# Screening crystals that contain arsenic for a target effective hole mass

We ask which of 9 crystals that contain arsenic has an effective hole mass of 0.713 mₑ, within 0.007 mₑ, and calculate the effective hole mass one candidate at a time with GLLB-SC in GPAW 26.7.0. Before these calculations, we relax the crystal structures with HSE06. From earlier calculations, the minimum direct gap of each candidate is known:

```
candidate    structure  minimum direct gap (eV)
GaBAsP             R3m                     1.59
Be2GeSnAs4         I-4                     1.43
KMg4As2P        P4/mmm                     2.75
B2SbAs              Cm                     0.92
MgGeAs2          I-42d                     1.60
ZnSnAsP     I2_12_12_1                     0.87
B8SbAsP6          Amm2                     1.63
Mg2SiSnAs4         I-4                     2.18
SrCa2AsN        P4/mmm                     1.75
```

The choice follows a trend in earlier results for crystals that contain arsenic: a larger minimum direct gap usually comes with a larger effective hole mass.

The first candidate is Mg2SiSnAs4, and its effective hole mass comes out as 0.368 mₑ. The result falls short of the target. We therefore pick KMg4As2P, whose minimum direct gap is larger at 2.75 eV, and obtain 0.716 mₑ. With this result the search finds its crystal and stops after two runs.